At which biaxial strain in the (100) plane does the band gap of SnSiO4 (Pmn2_1) come to 4.271 eV, within 0.020 eV? This question is answered here with GLLB-SC calculations in GPAW. The crystal structures used here had already been relaxed with PBEsol before these calculations were carried out. Only the settings -0.75, 0, +0.75 and +1.5 % were available for the runs.

I started with a run at +1.5 %, which gives 3.999 eV. A value below the target was obtained in the first run, which used a setting at one end of the range. The search is therefore continued on the one remaining side, with 0 %. The result is 4.278 eV. That is within the tolerance, so this run concluded the search. By interpolating between the runs, exactly 4.271 eV would correspond to a setting of about +0.038 %.